For VBO3 (R-3c) I looked for the biaxial strain in the (0001) plane that gives a mean nearest-neighbour distance of 1.522 Å, accepting a deviation of up to 0.001 Å. The calculations were done with PBEsol in Quantum ESPRESSO. The settings open to me are -2.4, -1.2, 0, +1.2 and +2.4 %. Nothing in between can be run.

The first run, at -1.2 %, gives 1.503 Å. The value so far is too low. Since stretching a crystal usually moves its atoms apart, I moved to 0 %, which gave 1.509 Å.

A straight line through the last two runs reaches the target at about +2.6 %. The nearest available setting is +2.4 %, which gives 1.522 Å. The result is within tolerance of the target, so no further runs are needed. Total: three runs.